The biaxial strain in the (001) plane is adjusted until the minimum direct gap of Mg3ZnO4 (P4/mmm) lies within 0.01 eV of 3.69 eV. Each run uses PBEsol as implemented in Quantum ESPRESSO. The calculations are available only at the following settings: -2.4, -1.6, -0.8 and 0 %.

A first calculation is made at 0 %. It yields 3.53 eV. The first run was made at an extreme setting. Its result was too low. This left only the settings on one side as candidates. The next choice was -0.8 %, which gave 3.59 eV. Drawing a straight line through the last two points places the target near -2.13 %. At -2.4 %, the nearest setting, the result is 3.69 eV. The result meets the target of 3.69 eV within the tolerance. No further run is needed, and the search ends after three runs.

The runs described above are summarised below in chronological order.

```
strain (%)	minimum direct gap (eV)
0	3.53
-0.8	3.59
-2.4	3.69
```